### Screening crystals that contain aluminium for a specified effective electron mass

Which of 9 crystals that contain aluminium has an effective electron mass of 0.180 mₑ, to within 0.010 mₑ? To answer this, the effective electron mass is calculated with PBEsol in VASP for one candidate at a time. The table below lists the band gap of each candidate, taken from earlier calculations.

| candidate | structure | band gap (eV) |
|---|---|---|
| YAlGaN3 | P2_1 | 2.3 |
| Li2AlGaO4 | C2/m | 4.7 |
| YSc4Al4GaN10 | C2 | 0.9 |
| ZrZnAl2N4 | Pm | 2.4 |
| YAl2InN4 | P2/m | 1.4 |
| Y2AlGaP4 | Cm | 0.8 |
| YAl2GaN4 | Cm | 2.1 |
| Al7As2P3N2 | Imm2 | 0.3 |
| AlGa4As5 | Imm2 | 0.6 |

For crystals that contain aluminium, earlier results suggest that a larger band gap usually accompanies a larger effective electron mass, and the candidates are chosen with this in mind.

The first calculation, for AlGa4As5, gives an effective electron mass of 0.038 mₑ.

Since the value falls short of the target, the next candidate should have a larger band gap. The choice falls on YAl2InN4 (1.4 eV), which gives 0.306 mₑ.

A straight line through the preceding two results meets the target at a band gap of approximately 1.0 eV. The candidate closest to this is YSc4Al4GaN10, with 0.9 eV, and it yields 0.430 mₑ.

Against the expected tendency, YSc4Al4GaN10 lies further from the target than before. The band gap evidently does not determine the outcome on its own, and the search proceeds. Since the value exceeds the target, the next candidate should have a smaller band gap. The choice falls on Y2AlGaP4 (0.8 eV), which gives 0.177 mₑ.

With this value, the crystal meets the target of 0.180 mₑ and the search is complete after four runs.